### Searching crystals that contain palladium for a given maximum atomic spin moment

Which of the 11 crystals that contain palladium has a maximum atomic spin moment of 3.06 μB, give or take 0.07 μB? I checked one candidate at a time with PBE calculations in Quantum ESPRESSO 7.5. I have listed the density of states near the Fermi level for every candidate below, as known from earlier calculations.

| candidate | DOS within 0.2 eV of the Fermi level (states/eV per atom) |
|---|---|
| FePd (WC type) | 0.987 |
| FePdPt (P3m1) | 0.775 |
| Fe2Ni3Pd2Ru (Pmm2) | 1.010 |
| InFePd6 (P4/mmm) | 0.719 |
| CoPd (Fd-3m) | 1.132 |
| MnFe2Ni3Pd2 (Pmm2) | 0.904 |
| Co2Pd (I4/mmm) | 0.907 |
| Fe2CoPd (R3m) | 0.860 |
| MnPd2Sb (Heusler) | 0.413 |
| NiPd (P4/mmm) | 1.694 |
| Fe3Pd2 (I4/mmm) | 0.682 |

To choose, I relied on what earlier results show for crystals that contain palladium: where the density of states near the Fermi level is higher, the maximum atomic spin moment is mostly smaller.

1. InFePd6 came first and gave 3.38 μB.
2. With the result too high, Fe2CoPd came next because of its higher density of states near the Fermi level (0.860 states/eV per atom). It gave 2.87 μB.
3. A linear estimate from the last two results gives a density of states near the Fermi level of about 0.807 states/eV per atom. The nearest candidate still left was FePdPt (0.775 states/eV per atom), which gave 3.09 μB.

That puts it within the tolerance, so I stopped the search with this crystal.